Which of 11 crystals of space group Pn-3m has an elastic constant C11 of 76 GPa, within 4 GPa? The elastic constant C11 is calculated one candidate at a time with PBEsol in VASP 6.6.1.

The following table gives the mean nearest-neighbour distance of every candidate. The values come from earlier calculations.

| candidate | mean nearest-neighbour distance (Å) |
|---|---|
| Ag2S | 2.31 |
| Cu2S | 2.11 |
| Na2O | 2.17 |
| Cu2O | 1.83 |
| In2O | 2.18 |
| Ag2Se | 2.42 |
| Cu2Se | 2.23 |
| Au2O | 2.03 |
| Ag2O | 2.04 |
| Au2S | 2.27 |
| Na2Se | 2.70 |

Earlier data on crystals of space group Pn-3m show a trend. A larger mean nearest-neighbour distance mostly comes with a lower elastic constant C11.

First candidate: Cu2O. Result: 140 GPa. The value is above the target, so we pick a larger mean nearest-neighbour distance. Cu2Se has 2.23 Å and gives 61 GPa. The linear estimate for the mean nearest-neighbour distance is about 2.15 Å. Na2O comes closest among the remaining candidates, at 2.17 Å. Result: 28 GPa. This goes against the rule of thumb: Na2O moved the value away from the target. So the mean nearest-neighbour distance alone does not decide it. We continue. To bring the value up, a crystal with a smaller mean nearest-neighbour distance is chosen. This is Ag2O (2.04 Å), which gives 90 GPa. Too high. Next is Cu2S, whose mean nearest-neighbour distance is larger at 2.11 Å. The result is 76 GPa. This is the crystal sought. The search ends after five runs.